# Which value of the pressure brings SeC2S2N2 (Pnma) to the wanted effective hole mass

My goal was an effective hole mass of 1.725 mₑ for SeC2S2N2 (Pnma), within 0.020 mₑ, by adjusting the pressure. I did the calculations in the unnamed plane-wave code at the HSE06+D3(BJ) level. Of all the settings, only 0, 0.5, 1 and 1.5 GPa are open to me for runs.

At 0 GPa, the first result was 2.114 mₑ.

The value from my first run was too high, and that run had used the last setting available in that direction. That left one side only, so I tried 1 GPa and got 1.815 mₑ.

A linear estimate from the two latest runs gives about 1.30 GPa. The nearest available setting is 1.5 GPa, and there the result was 1.722 mₑ.

Close enough to the target, so I stopped here.

Listed in the order I made them, these are all the runs mentioned above.

```
pressure (GPa),hole mass (mₑ)
0,2.114
1,1.815
1.5,1.722
```